# Target maximum zone-centre phonon frequency without LO shift: candidates from crystals of two elements

Aim: find among 11 crystals of two elements one whose maximum zone-centre phonon frequency without LO shift is 934.8 cm⁻¹, within 20.0 cm⁻¹. Candidates are run one by one with MACE-MPA-0 in MACE 0.3.16.

From earlier work, the mean nearest-neighbour distance of each candidate is as follows.

```
candidate  structure  mean nearest-neighbour distance (Å)
GeO2          P6_222                                1.750
Ni7Pd          Fm-3m                                2.538
Al4Pt           I4/m                                2.714
Ni5Pt           P2/m                                2.500
Al2Ir         I4/mmm                                2.617
CoRu7          Im-3m                                2.630
HfAl         WC type                                2.952
NaO         P4_2/mmc                                2.177
NiB             Cmcm                                1.927
Co2Ni         P4/nmm                                2.481
Ta2P3          P-6m2                                2.350
```

Among crystals of two elements, a larger mean nearest-neighbour distance has mostly gone with a lower maximum zone-centre phonon frequency without LO shift in earlier results. The search uses this as a guide. Starting with CoRu7: 203.5 cm⁻¹. Since that is too low, GeO2 is run next for its smaller mean nearest-neighbour distance (1.750 Å). It gives 932.5 cm⁻¹. This is the crystal we were looking for, so the search stops here.